Task: among 12 crystals that contain platinum, identify one whose longitudinal speed of sound is 5.4 km/s to within 0.1 km/s. The longitudinal speed of sound is obtained with MACE-MPA-0 calculations in MACE, one crystal at a time. Known values of mean atomic mass for the candidates:

| candidate | structure | mean atomic mass (u) |
|---|---|---|
| FeCo2Ni4Pt | P-4m2 | 75.45 |
| Hf2AlPt | Pmmm | 144.76 |
| CoNiPt2Si4 | Pm | 77.52 |
| PtIrSiGe | Pmn2_1 | 122.00 |
| FeCo2Pt2 | I4/mmm | 112.77 |
| Co3PtSi4 | R3 | 60.53 |
| Ni2Pd3PtSi3 | Amm2 | 79.55 |
| Fe3NiPt | P2/c | 84.26 |
| Fe2Co3Pt | Cmmm | 80.59 |
| Ni2PdPtSiGe3 | Pm | 83.11 |
| Ni2PtRuGe4 | Pm | 88.01 |
| PtIrSi2 | P2_1/m | 110.87 |

Earlier results for crystals that contain platinum show that those with a higher mean atomic mass mostly have a lower longitudinal speed of sound. This guides the choice.

1. First, Co3PtSi4: 6.2 km/s.
2. Since the value exceeds the target, we choose a higher mean atomic mass: Ni2PtRuGe4 (88.01 u), which gives 4.6 km/s.
3. The linear estimate for the mean atomic mass is about 74.27 u. The nearest candidate left is FeCo2Ni4Pt (75.45 u), giving 5.7 km/s.
4. A straight line through the last two results puts the target at a mean atomic mass of about 78.88 u. Of those left, Ni2Pd3PtSi3 is nearest (79.55 u) and gives 5.1 km/s.
5. Too low. We therefore take CoNiPt2Si4, whose mean atomic mass is lower (77.52 u), and obtain 5.4 km/s.

This is the crystal we were looking for, so the search ends here.